Searching crystals of space group I4/mmm for a wanted band gap

The task is to find a crystal among 11 crystals of space group I4/mmm whose band gap is 1.561 eV. A deviation of 0.100 eV is allowed. We calculate one candidate after another with HSE03 in the unnamed plane-wave code. The crystal structures were relaxed beforehand with PBEsol. We already have the mean atomic mass of each candidate. The table shows these values.

```
candidate      mean atomic mass (u)
Zr4Sb4C                          96
Ba8P4H2O                         83
Lu3InN4                          87
Ba8As4H2O                        94
Ba8Sb4H2O                       107
Nb4CrN5                          49
Ca2GeO4                          31
Zr4Bi4C                         135
NaLiLa2Ti4O12                    35
InBi3N4                         100
Ba8Bi4H2O                       130
```

Earlier data on crystals of space group I4/mmm help here. In these, the band gap is mostly smaller where the mean atomic mass is higher. This tells us which candidate to try.

We begin with Ba8As4H2O, which gives 1.040 eV. Too low. We move to a lower mean atomic mass and choose Lu3InN4 (87 u). The result is 1.629 eV. The result is close enough to the target. This crystal is the answer.